Using PBE in CP2K 2026.2, we search for the share of Ge replaced by Si at which the density of GeSn (Imm2) equals 5.257 g/cm³ to within 0.040 g/cm³. The only settings at which we can run the calculation are 0, 25, 50, 75 and 100 %.

Starting at 25 %, we obtain 5.039 g/cm³. This is too low, and a single run does not tell us which way to move, so we make a second run at 50 %. It gives 4.806 g/cm³. By a linear estimate from the last two runs, the target should lie at about 2 %. The run at 0 %, the nearest setting available, gives 5.241 g/cm³. The run at 0 % gives 5.241 g/cm³, which meets the target, so we stop here after three runs.

The table below collects all of the runs just described, listed in the order in which they were carried out.

```json
[
  {"share replaced (%)": 25, "density (g/cm³)": 5.039},
  {"share replaced (%)": 50, "density (g/cm³)": 4.806},
  {"share replaced (%)": 0, "density (g/cm³)": 5.241}
]
```